Here it is shown how the biaxial strain in the (0001) plane can be found at which the density of AlWN2 (P3m1) equals 8.6 g/cm³ to within 0.1 g/cm³. Each run is a calculation with r2SCAN in VASP 6.6.1. Runs are restricted to a fixed set of settings, namely -1.2, 0, +1.2 and +2.4 %.

A value of 9.1 g/cm³ is found in the first run, which is made at -1.2 %. A value that is too high has been obtained. As stretching a crystal usually lowers its density, the next run is made at +1.2 %. This run yields 8.8 g/cm³.

The next setting is found with a straight line through the last two runs, which meets the target at about +2.8 %. At +2.4 %, the nearest setting available, a value of 8.6 g/cm³ is obtained. The result is close enough to the target, 8.6 g/cm³, and no further runs are needed. In total, three runs were made.